## Finding the right pressure for the shortest interatomic distance of Te (diamond)

The aim was a shortest interatomic distance of 3.034 Å for Te (diamond), within 0.005 Å, by adjusting the pressure. All runs were PBEsol calculations in the unnamed code. The set-up only allows runs at 0, 0.3, 0.7, 1.5, 3, 7.5 and 10 GPa, so I can't check any intermediate values.

I started at 0 GPa, which gave 3.057 Å. So far the value had come out too high. As pressure usually brings the atoms closer together, the sensible next step was 0.7 GPa, and that run gave 3.035 Å. That falls within the tolerance, so no further runs were needed.